Here the aim is to find, among 10 crystals that contain gallium, one with a maximum zone-centre phonon frequency without LO shift of 188.7 cm⁻¹, within 20.0 cm⁻¹. The calculations use PET-MAD-S 1.6 in UPET and cover one candidate at a time. The following table collects known values. It lists the bulk modulus of each candidate, as found in earlier calculations.

| candidate | structure | bulk modulus (GPa) |
|---|---|---|
| AlGa2In3P6 | Cm | 72 |
| GaIn3Sb4 | Cm | 44 |
| NbGaBr6 | R-3 | 10 |
| Al2Ga2SbN3 | Pm | 75 |
| Ga3SbAsP | Cm | 62 |
| GaIn5As3N3 | Cm | 87 |
| Al4Ga2AsN5 | Cm | 167 |
| AlGa2InSb4 | P3m1 | 47 |
| Mg3GaP | Pm-3m | 45 |
| GaCd2CuS4 | I-42m | 68 |

The choice is guided by earlier results. For crystals that contain gallium, those with a higher bulk modulus mostly show a higher maximum zone-centre phonon frequency without LO shift.

1. Al2Ga2SbN3 is the first candidate. Its maximum zone-centre phonon frequency without LO shift is 799.6 cm⁻¹.
2. The value is too high. So the search moves to a lower bulk modulus. The next candidate is NbGaBr6 (10 GPa), which gives 208.4 cm⁻¹.

This is the crystal that was looked for. The search ends here.